I had 12 films with (010) faces that contain silicon and wanted one with a work function of 3.82 eV, give or take 0.07 eV. Using PBEsol in Quantum ESPRESSO, I calculated the work function for one candidate after another.

Before choosing, it helps to look at the mean nearest-neighbour distance of the candidates, which earlier calculations have already supplied. The table below gathers them.

\begin{tabular}{lrrr}
\hline
candidate & crystal structure & film & mean nearest-neighbour distance (Å) \\
\hline
NiPtSiGe(010) & Pmc2\_1 & 17.7 Å & 2.34 \\
PdPtSi(010) & Amm2 & 14.9 Å & 2.41 \\
HfTiSi2(010) & P2\_1/m & 7.4 Å & 2.48 \\
HfMoSi(010) & Pnma & 3.5 Å & 2.46 \\
TiMoSi2(010) & P2\_1/m & 6.0 Å & 2.43 \\
PtSi(010) & Pnma & 3.6 Å & 2.42 \\
LaSi(010) & Pnma & 7.9 Å & 2.74 \\
ZrTiSi2(010) & Pmn2\_1 & 20.1 Å & 2.51 \\
VCo2NiSi2(010) & P2\_1/m & 3.5 Å & 2.22 \\
Ti5Si2Ge8(010) & – & 11 Å, Si at the surface & 2.59 \\
Ti2SiGe(010) & P-6m2 & 5.2 Å & 2.51 \\
TiSi(010) & Cmmm & 22.7 Å & 2.62 \\
\hline
\end{tabular}

Earlier results offer a useful hint for films with (010) faces that contain silicon. Those with a larger mean nearest-neighbour distance mostly have a smaller work function, so I chose with that in mind.

I began with HfMoSi(010) and got 4.00 eV. The result is above the target, so I picked HfTiSi2(010), whose mean nearest-neighbour distance is larger at 2.48 Å. It gives 3.83 eV. This crystal fits the target of 3.82 eV, and I stopped there after two runs.